We are looking for a band gap of 2.81 eV, within 0.10 eV, among 9 crystals of four elements. The band gap is calculated for one crystal at a time, with PW91 in VASP.

The candidates and their known mean atomic mass are as follows.

| candidate | mean atomic mass (u) |
|---|---|
| Zn3TeSeS (P3m1) | 72 |
| Sc2GaInO6 (R3) | 37 |
| ZrHfVO6 (P3m1) | 46 |
| AlTlAsP (Pmm2) | 84 |
| Zr2NiPdSn2 (P-4m2) | 97 |
| LaYV2O8 (I-4m2) | 38 |
| Cd2SnPb2S5 (R3m) | 92 |
| Li2TaNbSe6 (R3) | 76 |
| ZnCdSeS (R3m) | 72 |

For crystals of four elements, earlier results show the mean atomic mass and the band gap mostly moving in opposite directions, so a higher mean atomic mass suggests a smaller band gap. That guides our choice. First up is Sc2GaInO6, with a result of 3.08 eV. That's above the target. Next is ZrHfVO6, whose mean atomic mass is higher at 46 u, and it gives 0.00 eV. Drawing a straight line through the last two points, we expect the target near a mean atomic mass of 38 u. The closest candidate left is LaYV2O8, at 38 u. Its result is 2.85 eV. So this crystal is the one we were looking for.